The aim is to find the biaxial strain in the (001) plane at which the band gap of NbAlO4 (Cmmm) reaches 1.87 eV, within 0.01 eV. This is determined by calculations with rSCAN in Quantum ESPRESSO. The crystal structures were relaxed beforehand with PBE, a different method from the one used for these values. Calculations can be carried out only at the following settings: -1, 0, +1 and +2 %.

The initial run is made at 0 % and gives 1.84 eV. With the value too low and the trend unknown, the next run is placed at +1 %, giving 1.80 eV. A straight line through the last two runs reaches the target at about -0.8 %. The nearest available setting, -1 %, gives 1.89 eV. No setting was found. The results for -1 % and 0 % enclose the target of 1.87 eV without either lying within the tolerance. A straight line between them meets the target at about -0.6 %. Of the two, -1 % gives the nearer value, 1.89 eV.